The target is a band gap of 2.9 eV, within 0.1 eV. There are 9 crystals that contain tellurium to choose from. Each is calculated in turn with HSE06 in VASP. All structures come from an earlier relaxation with LDA.

The mean atomic mass is known for all candidates. It is listed below.

| candidate | mean atomic mass (u) |
|---|---|
| Zn2TeSe (P3m1) | 84.3 |
| Mg3Te2Se (P3m1) | 67.8 |
| Cd2TeS (P3m1) | 96.1 |
| Cd5Hg3Te8 (Pm) | 136.5 |
| CdPbTe2 (P3m1) | 143.7 |
| Hg2TeSe (P3m1) | 151.9 |
| Pb4Te2SeS (C2/m) | 149.4 |
| Cd2TeSe (P3m1) | 107.8 |
| Zn3Te2Se (P3m1) | 88.4 |

We choose candidates using a trend in earlier results for crystals that contain tellurium. In these, the band gap is mostly smaller when the mean atomic mass is higher.

The first candidate is Zn2TeSe. Its band gap comes out at 1.7 eV. This is under the target. Next is Mg3Te2Se, with a lower mean atomic mass of 67.8 u. The result is 2.9 eV. The result is close enough to the target of 2.9 eV. This crystal is the answer, found after two runs.